Calculations with rSCAN in VASP are made, candidate by candidate, to find which of 8 crystals of three elements reaches an effective electron mass of 0.125 mₑ within 0.020 mₑ. Before these calculations, the structures were relaxed with r2SCAN+D3(BJ).

The minimum direct gap of each candidate is known from earlier calculations and is listed below.

| candidate | structure | minimum direct gap (eV) |
|---|---|---|
| Hf2SnS6 | C2/m | 1.704 |
| Sb4Se3S3 | P2_1/m | 1.181 |
| MgSn5O6 | Pm | 2.124 |
| NbCl3O | P4_2/mnm | 2.752 |
| Sb6Te7Se2 | C2/m | 0.327 |
| Hf3Se5S | R3 | 1.562 |
| Hf2TiS6 | C2/m | 0.787 |
| Bi6Te7Se2 | C2/m | 0.728 |

Among crystals of three elements, a larger minimum direct gap has mostly gone with a larger effective electron mass in earlier results. The choice of candidate is guided by this.

The first candidate is NbCl3O, with a calculated effective electron mass of 1.079 mₑ. As the last value lies above the target, Bi6Te7Se2, with a smaller minimum direct gap of 0.728 eV, follows. It yields 0.135 mₑ. This is the crystal that was looked for. The search is concluded after two runs.